The question was which of 9 crystals with the zinc-blende structure had a band gap of 6.8 eV, within 0.1 eV. We calculated the band gap one candidate at a time, with PBE+D3(BJ) in VASP 6.6.1.

We started from earlier results. The table gives the formation energy for each candidate.

| candidate | formation energy (eV/atom) |
|---|---|
| BiTe | 0.303 |
| ZnTe | -0.381 |
| MoN | -0.115 |
| BeO | -2.786 |
| CuBr | -0.321 |
| ZnSe | -0.655 |
| CdS | -0.673 |
| GaAs | -0.309 |
| ScSe | -1.241 |

The choice followed earlier results for crystals with the zinc-blende structure. In these, the band gap was mostly smaller where the formation energy was higher.

The first candidate was ZnTe. Its band gap came out as 1.3 eV.

This was too low. We picked BeO, with a lower formation energy of -2.786 eV/atom. The result was 6.9 eV.

The crystal matched the target. We stopped here.